Which of 13 crystals of space group Amm2 that contain oxygen has a density of 6.17 g/cm³, within 0.09 g/cm³? We calculate the density one candidate at a time with LDA in SIESTA. We start from the mean atomic mass of each candidate, already available and shown below.

```
candidate	mean atomic mass (u)
CuSn3O4	60.46
RbNbO3	45.27
BaTiO3	46.64
LiNbO3	29.57
WMoO5	51.40
KTiSn2O6	42.04
Ba2ZrTiO6	50.97
NaNbO3	32.78
KNbO3	36.00
TaNbO5	50.55
CaSnO3	41.36
WMo3O12	41.48
TaNbSbAsO10	45.04
```

For crystals of space group Amm2 that contain oxygen, earlier results link a higher mean atomic mass to a higher density in most cases. Candidates are picked with this in mind. First, TaNbSbAsO10: the result is 4.89 g/cm³. The result falls short of the target. We move to a higher mean atomic mass and take WMoO5 (51.40 u), which yields 6.63 g/cm³. The straight line through the last two results reaches the target at a mean atomic mass of about 49.72 u. Next is TaNbO5, whose mean atomic mass of 50.55 u is nearest, and the result is 6.23 g/cm³. This crystal falls within the tolerance and is therefore the match. The search took three runs.